Search among crystals of space group F-43m that contain lead for a set lattice parameter a

The search covers 14 crystals of space group F-43m that contain lead, and ends when a candidate with a lattice parameter a of 7.408 Å, within 0.080 Å, is found. Each PET-OMat-S calculation is done in UPET. For each candidate, the mean atomic mass is known in advance:

| candidate | mean atomic mass (u) |
|---|---|
| FeCoCuPb | 96.4 |
| TaFeGePbO6 | 61.3 |
| CaNbCrPbO6 | 48.8 |
| FeCoAgPb | 107.5 |
| SrNbCrPbO6 | 53.6 |
| CdAg2Pb | 133.8 |
| CaRuPbBiO6 | 65.3 |
| BaNbCrPbO6 | 58.5 |
| SrZrVPbO6 | 53.3 |
| CaTaFePbO6 | 58.0 |
| Mg2CdPb | 92.1 |
| LiTiPbH6 | 29.8 |
| Mg4SiPbO8 | 32.9 |
| LiInPtPb | 131.0 |

Among crystals of space group F-43m that contain lead, a higher mean atomic mass has mostly gone with a smaller lattice parameter a in earlier results. The search uses this to pick the next candidate. FeCoCuPb is tried first and gives 6.186 Å. Since this lies below the target, the next candidate is Mg4SiPbO8, with a lower mean atomic mass of 32.9 u. It gives 8.539 Å. Drawing a straight line through the two latest results gives a mean atomic mass of about 63.4 u. CaRuPbBiO6, with 65.3 u, is the nearest of those remaining and gives 8.402 Å. This is too high, so a crystal with a higher mean atomic mass is tried next: Mg2CdPb, whose mean atomic mass is 92.1 u. It gives 7.385 Å. With this result the crystal sought has been found, and the search ends.